We want to find, among 11 crystals of space group P4mm that contain chromium, a crystal whose maximum atomic spin moment is 3.658 μB, allowing 0.060 μB. The maximum atomic spin moment is calculated for one candidate after another with PBE in VASP 6.6.1. For each candidate the mean nearest-neighbour distance is known from earlier calculations, and the values are as follows.

```
candidate    mean nearest-neighbour distance (Å)
SrCaCr2Bi4                                  3.12
Hf2CrMoN4                                   2.14
CrAlInCu                                    2.67
Mn3Zn2Cr3C2                                 2.09
Hf3CrC2N2                                   2.17
Zr2HfCrN4                                   2.16
CrGaFeCu                                    2.53
Li3Zn3Cr2                                   2.73
HfNbCr2N2                                   2.10
Zr4Cr2C3N3                                  2.13
CrFeNi2                                     2.46
```

For crystals of space group P4mm that contain chromium, earlier results suggest that where the mean nearest-neighbour distance is larger, the maximum atomic spin moment is mostly larger as well. That points us toward the next candidate.

1. Our first choice is Hf3CrC2N2. The result is 2.699 μB.
2. The result falls short of the target. Next comes CrGaFeCu, with a larger mean nearest-neighbour distance of 2.53 Å, and it gives 3.130 μB.
3. We are below the target, so we move to a larger mean nearest-neighbour distance and take Li3Zn3Cr2 (2.73 Å). The result is 3.670 μB.

With this crystal the target of 3.658 μB is met, and the search ends after three runs.